The share of Ga replaced by In at which Al4Ga3As6P (Cm) reaches a target volume per atom

Runs with MACE-MPA-0 in MACE 0.3.16 are used to find the share of Ga replaced by In at which Al4Ga3As6P (Cm) has a volume per atom of 25.35 Å³, to within 0.10 Å³. Calculations are available only at the following settings: 0, 33.3, 66.7 and 100 %.

The first setting tried is 0 %, and the value there is 23.11 Å³. The first run was made at a setting at one end of the range, and its value was too low, so only settings on one side remain. The next run therefore uses 33.3 %, which gives 23.85 Å³. The last step went the right way but not far enough, so the next run is at 100 %. It gives 25.38 Å³. The result agrees with the target of 25.35 Å³ within the tolerance, so the search stops here.